For Au2SiP2 (Cmcm), the mean nearest-neighbour distance is to reach 2.2922 Å, within 0.0010 Å. The pressure needed for this is found with r2SCAN calculations in the unnamed plane-wave code. The available runs are limited to 0, 1.5, 3 and 4.5 GPa.

The first setting is 1.5 GPa. It gives 2.2840 Å.

The result so far is too low. Since pressure usually brings the atoms closer together, the next setting is 0 GPa. It gives 2.2922 Å. This meets the target of 2.2922 Å within the tolerance. The search is complete.